Which of 14 carbon interstitials has a defect formation energy of 4.6 eV, within 0.2 eV? We compute the defect formation energy one candidate at a time with PET-OMAD-S in UPET.

From earlier calculations, the candidates have the following maximum shifts of a host atom:

```
candidate  crystal structure                                                                     defect  max. shift of a host atom (Å)
PtSi                    Pnma                                           C interstitial, cell of 33 atoms                          0.355
Nb2CN                   R-3m                                           C interstitial, cell of 29 atoms                          0.846
TaNbN                   P3m1                                           C interstitial, cell of 28 atoms                          0.172
W2C                     Pbcn                                           C interstitial, cell of 25 atoms                          0.132
TaNbIn2N4              P-6m2                                           C interstitial, cell of 33 atoms                          0.763
ZnPd                    R-3m                                           C interstitial, cell of 33 atoms                          0.151
NbC                   I4/mmm  C interstitial, +1.6% biaxial strain in the (001) plane, cell of 33 atoms                          0.385
HfTiCN                  R-3m                                           C interstitial, cell of 33 atoms                          0.669
Hf2CN                   C2/m                                           C interstitial, cell of 33 atoms                          1.347
BaIr2B2               I4/mmm                                           C interstitial, cell of 26 atoms                          0.518
ZrTa2C3                 Pmmm                                           C interstitial, cell of 25 atoms                          0.608
Cu                       fcc                                           C interstitial, cell of 28 atoms                          0.104
Zr2Hf2C3N               R-3m                                           C interstitial, cell of 33 atoms                          0.615
InN                rock salt                                           C interstitial, cell of 33 atoms                          0.644
```

For carbon interstitials, earlier results mostly pair a larger maximum shift of a host atom with a higher defect formation energy, and this guides the search.

For the C interstitial in Hf2CN, the first candidate, the result is 4.9 eV. Too high. Next is the C interstitial in Nb2CN, with the smaller maximum shift of a host atom of 0.846 Å, giving 4.7 eV. The target, 4.6 eV, is met within tolerance, so the search ends with this crystal after two runs.